The task is to find the pressure that gives Nb (bcc) a density of states near the Fermi level of 1.346 states/eV per atom, to within 0.005 states/eV per atom. The runs use r2SCAN in VASP 6.6.1. Calculations are available only at the following settings: 0, 5, 10 and 15 GPa.

The first run, at 0 GPa, gives 1.449 states/eV per atom. Starting at an extreme setting gave a value above the target. The remaining candidates therefore all lie on one side, and 5 GPa is tried next. The result is 1.410 states/eV per atom. The last two runs, joined by a straight line, point to about 13.2 GPa. The run at 15 GPa, the nearest setting, gives 1.345 states/eV per atom. The search is complete, since the result now meets the target of 1.346 states/eV per atom within the tolerance. It used three runs.